**Which pressure gives PbO (Pbcm) the wanted lattice parameter a**

Using r2SCAN+rVV10 in VASP, I searched for the pressure at which PbO (Pbcm) has a lattice parameter a of 5.8132 Å, to within 0.0100 Å. The available runs cover 0, 1, 2, 3 and 4 GPa and nothing in between.

The first run, at 0 GPa, gives 5.9215 Å. With the value too high, I used what is known from physics: pressure usually shortens the lattice parameters. That pointed me to 2 GPa, and the run gave 5.7421 Å. A straight line through the last two runs reaches the target at about 1.2 GPa. The nearest setting available is 1 GPa, which gives 5.8166 Å. That is close enough, so no further runs were needed.